## Ti8Si5Ge3 (P2/m): biaxial strain in the (001) plane required for a given density

For Ti8Si5Ge3 (P2/m), the biaxial strain in the (001) plane giving a density of 5.09 g/cm³, to within 0.01 g/cm³, was sought through a series of calculations with PBEsol in the unnamed plane-wave code. The available settings were limited to 0, +1.5, +3 and +4.5 %, and no runs were made at other values.

The first run, at 0 %, gave 5.23 g/cm³.

The result up to this point was too high. Because stretching a crystal usually lowers its density, the setting was changed to +3 %. This gave 5.09 g/cm³.

With this value inside the tolerance, the search was complete after two runs.